Among 16 crystals that contain gallium, one with a band gap of 0.82 eV, within 0.05 eV, was sought. Candidates were calculated one after another with LDA, using VASP 6.6.1. Structural relaxation had been done beforehand with PBE+D3(BJ).

For all candidates, the mean atomic mass was known beforehand:

```
candidate,mean atomic mass (u)
Ga2TeSe (R3m),86.50
AlGa3Se4 (P3m1),69.00
GaInS2 (P-3m1),62.17
GaAuCl4 (C2/m),68.08
NbGaS4 (P-6m2),48.48
GaB3P2N2 (Imm2),24.01
GaIn3Se4 (Cm),91.26
GaSbTeSe2 (R3m),95.41
Ga4Se3S (P3m1),68.48
GaInSe2 (R3m),85.62
Ga4Te3SeS2 (Cm),80.48
Ga2SeS (Cm),62.62
GaAgCl4 (C2/m),53.23
GaAgSeS (Pm),72.16
GaTe (P6_3/mmc),98.66
Ga2Te2S (R3m),85.34
```

Earlier results for crystals that contain gallium showed that those with a higher mean atomic mass mostly had a smaller band gap, and this guided the choice of candidates.

The calculation for Ga2SeS, the starting candidate, gave 0.91 eV. Too high. The search moved to a higher mean atomic mass and chose GaAuCl4, at 68.08 u, which gave 0.84 eV. As this crystal met the target of 0.82 eV, it was taken as the result of the search.